The task is to find the pressure that gives TiSe2 (CdI2 type) a Fermi velocity of 4.653 ×10⁵ m/s. The result may differ from the target by 0.030 ×10⁵ m/s. Each run uses MS2 in VASP. Before these calculations, the structures were relaxed with another method. That method was PBE+D3(BJ). The available settings are limited to 0, 1, 2 and 4 GPa.

The first run is at 0 GPa. It gives 4.013 ×10⁵ m/s.
The first run was made at a setting at one end of the range, and its value was too low, so only settings on one side remain. The next run therefore uses 1 GPa, which gives 4.198 ×10⁵ m/s.
By a linear estimate, the target lies at about 3.5 GPa. We take the nearest available setting, 4 GPa. The result is 4.643 ×10⁵ m/s.
This value is close enough to 4.653 ×10⁵ m/s. The search ends after three runs.